The pressure at which SrSiO3 (cubic perovskite) attains a specified density

The density of SrSiO3 (cubic perovskite) is to be brought to 5.82 g/cm³, within 0.02 g/cm³, by adjusting the pressure. All runs use SG4 in VASP 6.6.1. Only the settings 0, 5, 10 and 15 GPa are accessible to the calculations.

The run at 0 GPa returns 5.57 g/cm³. At this stage the result is too low. It is known that pressure raises the density. The search therefore moves to 5 GPa, where the value is 5.69 g/cm³. A straight line through the last two runs reaches the target at about 10.4 GPa. The nearest available setting, 10 GPa, gives 5.81 g/cm³. The value is sufficiently close to the target of 5.82 g/cm³, and the search is complete after three runs.

The table below lists all runs described above, in the order in which they were carried out.

| pressure (GPa) | density (g/cm³) |
|---|---|
| 0 | 5.57 |
| 5 | 5.69 |
| 10 | 5.81 |